**Progress on screening crystals that contain yttrium by bulk modulus**

This search goes through 9 crystals that contain yttrium looking for a bulk modulus of 184 GPa, within 7 GPa. We run SevenNet-l3i5+D3(BJ) in SevenNet 0.13.0 on one candidate at a time. Earlier calculations already give the mean nearest-neighbour distance of each candidate, listed below.

\begin{tabular}{lr}
\hline
candidate & mean nearest-neighbour distance (Å) \\
\hline
Y2GaInN4 (P-42m) & 2.09 \\
YSc2AlO6 (P-6m2) & 2.02 \\
YTaBr7F (P1) & 2.43 \\
YInN2 (C2/m) & 2.31 \\
Y2ScAlN4 (P-42m) & 2.05 \\
YTaBr3Cl5 (P1) & 2.45 \\
YScTa2O8 (P2) & 1.97 \\
YSc2In2N5 (C2/m) & 2.27 \\
YScAl2O6 (P-3m1) & 1.92 \\
\hline
\end{tabular}

In earlier results for crystals that contain yttrium, those with a larger mean nearest-neighbour distance have tended to show a lower bulk modulus, and we use that to choose the next candidate.

1. First up is YInN2, with a bulk modulus of 160 GPa.
2. The value is too low, so we went for Y2GaInN4, which has a smaller mean nearest-neighbour distance of 2.09 Å. It gives 134 GPa.
3. The result for Y2GaInN4 moved away from the target, against the rule of thumb, so the mean nearest-neighbour distance is not all that matters. We carry on with the search. Since we fell short, the next candidate is YScTa2O8, whose mean nearest-neighbour distance is smaller at 1.97 Å. It comes out at 132 GPa.
4. For YScTa2O8 the result moved away from the target, which shows that the mean nearest-neighbour distance alone does not settle it. The search continues. To bring the value up to the target, we chose a crystal with a smaller mean nearest-neighbour distance, namely YScAl2O6 at 1.92 Å. The result is 186 GPa.

This crystal meets the target of 184 GPa, which completes the search.